The task is to set the biaxial strain in the (100) plane so that the minimum direct gap of MgSiAs2 (I-42d) is 2.55 eV, give or take 0.02 eV. We use r2SCAN0 calculations in VASP. The crystal structures were relaxed with HSE06 before these calculations. The runs are limited to -4.5, -3, -1.5 and 0 %.

We start at 0 %. The result is 2.66 eV.

The search started at one end of the range, and the result was too high. That leaves only the settings on one side. I chose -1.5 % for the next run. The result was 2.56 eV.

That is close enough to the target of 2.55 eV. The search stops here.